The task is to find the strain along [001] under uniaxial stress at which CuAg (P2_1/m) has a mean nearest-neighbour distance of 2.5917 Å, to within 0.0010 Å. The mean nearest-neighbour distance is calculated with EAM in LAMMPS 22 Jul 2025. Only the settings -1.5, -0.75, 0, +0.75 and +1.5 % are available for the runs, so the answer has to be one of these.

The search begins with a run at +0.75 %, which gives 2.6016 Å. It is known that stretching a crystal usually moves its atoms apart. Since the value so far is too high, this points the search toward 0 %, and that setting gives 2.5962 Å. A straight line through the last two runs reaches the target at about −0.63 %. The nearest available setting is −0.75 %, which gives 2.5911 Å. This is within the tolerance of the target, so the search ends here.